For SnO2 (rutile), the question is which thickness of a film with (100) faces gives a band gap of 1.795 eV, to within 0.020 eV. It is answered with PBEsol calculations in VASP. No settings other than 4.8, 7.2, 9.5 and 11.9 Å are available for calculation.

Starting at 7.2 Å gives 1.591 eV. Too low, but a single run cannot show which way to go. A second run at 11.9 Å gives 1.421 eV.

Since the step went the wrong way, 4.8 Å is tried next. It gives 1.787 eV. That meets the target of 1.795 eV within the tolerance, and the search stops after three runs.